**A target surface energy among films with (11-20) faces**

Which of 9 films with (11-20) faces has a surface energy of 0.8 J/m², within 0.1 J/m², is determined by calculating the surface energy for one candidate at a time with PBE in the unnamed code. The table below lists the mean nearest-neighbour distance of each candidate, taken from earlier calculations.

```
candidate          crystal structure    film  mean nearest-neighbour distance (Å)
Ga3InP4(11-20)                  P3m1   9.9 Å                                 2.38
Al4SiC2(11-20)                  R-3m   3.6 Å                                 2.00
Al2AsP(11-20)                    R3m   9.9 Å                                 2.39
RbLuSO(11-20)                    R3m   3.7 Å                                 2.38
VSiC2(11-20)                    P3m1   7.8 Å                                 1.86
ZnSiBi2(11-20)                   R3m   9.0 Å                                 2.68
Li4CuAgSb2(11-20)                R3m  11.5 Å                                 2.66
ScInN2(11-20)                   R-3m   4.9 Å                                 2.21
Al2Ga3P5(11-20)                  R3m   5.8 Å                                 2.36
```

Earlier results for films with (11-20) faces show that those with a larger mean nearest-neighbour distance mostly have a lower surface energy. For films with (11-20) faces, this is used to guide the choice. The search starts with Ga3InP4(11-20), which gives 0.6 J/m². As the last value lies below the target, ScInN2(11-20), with a smaller mean nearest-neighbour distance of 2.21 Å, follows. It yields 2.1 J/m². From a straight line through the two most recent points, a mean nearest-neighbour distance of about 2.36 Å is expected to meet the target. Among those left, Al2Ga3P5(11-20) (2.36 Å) is nearest, and its result is 0.9 J/m². This crystal is therefore the one sought, and the search ends after three runs.